# Searching over strain along [0001] under uniaxial stress for a target band gap in SiO2 (P6_222)

The task is to find the strain along [0001] under uniaxial stress at which SiO2 (P6_222) has a band gap of 9.761 eV. A result within 0.004 eV counts. We use GLLB-SC in GPAW 26.7.0. The crystal structures were relaxed beforehand, with r2SCAN. Runs are possible at -1.6, -0.8, 0, +0.8 and +1.6 %, and at no other setting.

We start at 0 %. The result is 9.825 eV.

We are too high, and one point says nothing about the slope. Next we run at -1.6 %, and get 9.843 eV.

The value moved away from the target. We reverse and run at +0.8 %. This gives 9.795 eV.

Draw a straight line through the last two runs. It reaches the target at about +2.50 %. The nearest available setting is +1.6 %. It gives 9.759 eV.

That is within the tolerance, so the search ends.